This search looked for a crystal among 9 films that contain iodine whose ionisation energy was 5.02 eV to within 0.07 eV. Each candidate was calculated separately with PBEsol in VASP. Values of band gap for each candidate, taken from earlier calculations, were as follows.

| candidate | crystal structure | film | band gap (eV) |
|---|---|---|---|
| Na2Li3I5(001) | – | 15 Å, Na at the surface | 4.055 |
| NaI(110) | – | 11 Å, Na at the surface | 3.175 |
| In2IBr(110) | Amm2 | 9.8 Å | 1.282 |
| BaIF(100) | P4/nmm | 11.5 Å | 3.665 |
| Cs2ZrI6(111) | Fm-3m | 20.0 Å | 1.737 |
| KI(001) | rock salt | 7.0 Å | 4.059 |
| Cs2SnI4Br2(110) | Imm2 | 19.8 Å | 0.433 |
| KSr2AsI2(11-20) | P-6m2 | 6.7 Å | 0.225 |
| LuCuIN(11-20) | P3m1 | 5.6 Å | 1.027 |

Earlier results for films that contain iodine showed that those with a larger band gap mostly had a higher ionisation energy. This guided the choice of candidates. Starting with NaI(110), the result was 5.56 eV. To bring the value down toward the target, Cs2ZrI6(111) was taken next for its smaller band gap of 1.737 eV. The result was 5.55 eV. The result was above the target, so the next candidate had a smaller band gap. This was In2IBr(110) (1.282 eV), which gave 4.85 eV. The search ended without a match. Based on the results so far and the rule that guided the search, the wanted crystal was expected to have a band gap between 1.282 eV and 1.737 eV, but none of the untried candidates fell in that range. The closest result was that of In2IBr(110), at 4.85 eV.